Using PBEsol in Quantum ESPRESSO 7.5, we search for the biaxial strain in the (0001) plane at which ZnGeN2 (R-3m) has a bulk modulus of 232 GPa, to within 2 GPa. Calculations are available only at -1, -0.5, 0, +0.5 and +1 %.

Starting at +1 %, we obtain 201 GPa. At the extreme setting the first result was too low, which leaves settings on one side only. The next run, at +0.5 %, gave 209 GPa. A straight line through the two most recent points meets the target near -0.94 %. The run at -1 %, the nearest possible setting, yields 232 GPa. The result meets the target of 232 GPa within the tolerance, ending the search after three runs.

All runs are collected in the table below, in the order of execution.

```json
[
  {"strain (%)": 1, "bulk modulus (GPa)": 201},
  {"strain (%)": 0.5, "bulk modulus (GPa)": 209},
  {"strain (%)": -1, "bulk modulus (GPa)": 232}
]
```